The question is which of 11 crystals that contain molybdenum has a longitudinal speed of sound of 5.62 km/s, within 0.09 km/s. The longitudinal speed of sound is calculated with PET-OMat-S in UPET, one candidate at a time. The table below gives the known mean atomic mass of each candidate.

```json
[
  {"candidate": "Ta2NbMoP4 (P3m1)", "mean atomic mass (u)": 84.33},
  {"candidate": "TiAlMoC (P-3m1)", "mean atomic mass (u)": 45.70},
  {"candidate": "Ni3PtMo4 (P4/mmm)", "mean atomic mass (u)": 94.37},
  {"candidate": "Li2HfMoO6 (R3)", "mean atomic mass (u)": 38.43},
  {"candidate": "W2MoSi6 (C222)", "mean atomic mass (u)": 70.24},
  {"candidate": "InFeMo (I4mm)", "mean atomic mass (u)": 88.87},
  {"candidate": "WMoO6 (P4/mmm)", "mean atomic mass (u)": 46.97},
  {"candidate": "InMoO4 (Cmmm)", "mean atomic mass (u)": 45.79},
  {"candidate": "PtMo3 (Pm-3n)", "mean atomic mass (u)": 120.73},
  {"candidate": "FeNi2Mo (P4/mmm)", "mean atomic mass (u)": 67.30},
  {"candidate": "W3MoN4 (Pmn2_1)", "mean atomic mass (u)": 87.94}
]
```

What helps in picking candidates is that, for crystals that contain molybdenum, earlier results mostly pair a higher mean atomic mass with a lower longitudinal speed of sound.

1. The calculation for FeNi2Mo, the first candidate, gives 5.96 km/s.
2. The result is above the target, so I moved to a crystal with a higher mean atomic mass, namely W2MoSi6 (70.24 u). That gives 6.64 km/s.
3. With W2MoSi6 the value went the wrong way, which shows that the mean atomic mass is not the only factor. To bring the value down, the next candidate needs a higher mean atomic mass. That is Ni3PtMo4, with 94.37 u, which gives 5.57 km/s.

So this crystal is the one, found after three runs.